**Selecting among crystals of three elements by basal-plane thermal expansion coefficient at 300 K**

The aim is to identify one of 10 crystals of three elements with a basal-plane thermal expansion coefficient at 300 K of 5 ×10⁻⁶/K, accurate to 1 ×10⁻⁶/K, and PBEsol calculations in VASP 6.6.1 are carried out candidate by candidate.

Previous calculations have established the formation energy for each candidate, and the table that follows gathers these results.

```
candidate           formation energy (eV/atom)
MoSiGe (I4mm)                          -0.3954
Ga2BSb3 (P3m1)                          0.1880
PbClF (P4/nmm)                         -1.8212
TiCrC2 (R-3m)                          -0.4371
BaPdAs (P-6m2)                         -0.9479
ZrHfGe2 (P4/mmm)                       -0.7293
Ca2PBr (R-3m)                          -1.6368
GaAlAs2 (P3m1)                         -0.3631
TiVC2 (P4/mmm)                         -0.7128
NaNbSe2 (P6_3/mmc)                     -1.0420
```

Earlier results for crystals of three elements point to a common trend: where the formation energy is higher, the basal-plane thermal expansion coefficient at 300 K is mostly smaller. This relation guided the choice of candidates.

1. Calculated first, BaPdAs has a basal-plane thermal expansion coefficient at 300 K of 8 ×10⁻⁶/K.
2. The value lies above the target, which points to a candidate whose formation energy is higher. For TiVC2, with -0.7128 eV/atom, the result is 7 ×10⁻⁶/K.
3. On a linear estimate from the two latest results, the target corresponds to a formation energy of roughly -0.2426 eV/atom, so GaAlAs2 (-0.3631 eV/atom), the closest of those left, is calculated next and yields 5 ×10⁻⁶/K.

This crystal is therefore the one that was sought, and the search ended there.